# Selecting among crystals of space group P3m1 a crystal with a chosen density

In this example we ask which of 9 crystals of space group P3m1 has a density of 5.57 g/cm³, within 0.10 g/cm³. The density is calculated for one candidate at a time, using r2SCAN in GPAW 26.7.0. We already know the mean atomic mass of all candidates. It is listed below.

| candidate | mean atomic mass (u) |
|---|---|
| LiAlS2 | 25 |
| Hg2TeSe | 152 |
| ZnCd5Se3S3 | 80 |
| Zn3CdTe2Se2 | 90 |
| Ga3AlAs4 | 67 |
| Ti2Cu3Ag | 66 |
| Ga2AsN | 57 |
| Au2BrCl | 127 |
| LiInSe2 | 70 |

To choose among the candidates, we can draw on earlier results for crystals of space group P3m1. In these, crystals with a higher mean atomic mass mostly have a higher density.

Our starting candidate is ZnCd5Se3S3, whose density is found to be 5.11 g/cm³. The result lies below the target. We therefore turn to Zn3CdTe2Se2, which has a higher mean atomic mass of 90 u, and obtain 5.56 g/cm³. This crystal meets the target within the tolerance, which concludes the search.